# Finding the biaxial strain in the (100) plane that gives Si (Cmcm) a chosen minimum direct gap

What biaxial strain in the (100) plane gives Si (Cmcm) a minimum direct gap of 0.400 eV, within 0.010 eV? PBEsol calculations in the unnamed code provide the answer. Calculations are available only at -3, -1.5, 0, +1.5 and +3 %.

At +1.5 %, the first run gives 0.565 eV. This is too high, and one run does not show which way to go, so a second run follows at +3 %. It gives 0.627 eV. By a straight line through the last two points the target lies at about −2.5 %. The run at −3 %, nearest to it, gives 0.343 eV. The last two runs, joined by a straight line, point to about −1.8 %. At −1.5 %, the nearest available setting, the value is 0.403 eV. The result is within the tolerance, and no further run is needed.